### Ru (hcp): strain normal to the plane as controlled by biaxial strain in the (10-10) plane

Target: a strain normal to the plane of -0.9 % ± 0.2 % for Ru (hcp). The setting varied is biaxial strain in the (10-10) plane, and each run is a PET-OMAD-S calculation in UPET. The available settings are limited to -3, -1.5, +1.5 and +3 %.

Run 1 is at -1.5 % and gives 1.0 %.

It is known that a crystal that is stretched in a plane usually gets thinner across it. As the value at this point was too high, +3 % was chosen next and returned -1.8 %.

From a linear estimate the target should lie at roughly +1.6 %. The run is made at +1.5 %, the closest available setting, and returns -0.9 %.

As this is close enough to the target of -0.9 %, no further runs were needed.